Target for this search: a surface energy of 1.252 J/m², within 0.080 J/m², among 9 films with (110) faces. The candidates are calculated one by one with LDA in SIESTA 5.4.2. The table below lists the mean nearest-neighbour distance of the candidates, taken from previous calculations.

| candidate | crystal structure | film | mean nearest-neighbour distance (Å) |
|---|---|---|---|
| CdS(110) | rock salt | 17.2 Å | 2.61 |
| In(110) | bcc | 10.5 Å | 3.14 |
| SnO2(110) | rutile | 6.8 Å | 2.02 |
| MgAu(110) | CsCl type | 9.2 Å | 2.76 |
| GaSb(110) | zinc blende | 8.6 Å | 2.63 |
| InCuTe2(110) | I-42d | 6.5 Å | 2.58 |
| SrSe(110) | rock salt | 11.0 Å | 3.00 |
| Ti2C(110) | Fd-3m | 8.6 Å | 2.06 |
| HfN(110) | rock salt | 11.3 Å | 2.17 |

Previous results for films with (110) faces point to an opposing tendency, namely that a larger mean nearest-neighbour distance mostly accompanies a lower surface energy. This informs the choice. For In(110), the first candidate, the calculation gave 0.475 J/m². The value lies below the target. The next calculation was for MgAu(110), which has a smaller mean nearest-neighbour distance (2.76 Å), and the result was 1.275 J/m². The result matches the target of 1.252 J/m², so this is the crystal that was looked for. The search took two runs.